### Finding a wanted band gap among crystals that contain selenium

The task is to find, among 12 crystals that contain selenium, a crystal whose band gap is 2.46 eV to within 0.09 eV. I run TPSS calculations in VASP 6.6.1 for one candidate after another. For the structures themselves I relied on a prior relaxation with r2SCAN. As a guide, here is the known mean atomic mass of each candidate.

```
candidate            mean atomic mass (u)
Cd2SnTe2Se (P-3m1)                 112.95
TiSe2 (I4_1/amd)                    68.60
Zn3Se2S (I-4m2)                     64.36
NaYSeS (Cm)                         55.73
GeSn2Te2Se (P3m1)                  107.37
Zn6Te4SeS (P3)                      84.48
LaSeF (P6_3/mmc)                    78.96
Li2ZrSeO6 (R3)                      28.01
PdSeS (P2_13)                       72.48
Pb3Se2S (Immm)                     135.27
Cu2HgPbSeS3 (Cm)                    88.75
Mg3Zn3Se4S2 (P-4m2)                 54.09
```

I choose the next candidate using a trend from earlier results: in crystals that contain selenium, a higher mean atomic mass mostly comes with a smaller band gap.

I start with Zn6Te4SeS, whose band gap comes out as 0.95 eV. Too low, so the next candidate should have a lower mean atomic mass. I pick Li2ZrSeO6, with 28.01 u, which gives 2.47 eV. With this crystal I have found the one with 2.46 eV, after two runs in all.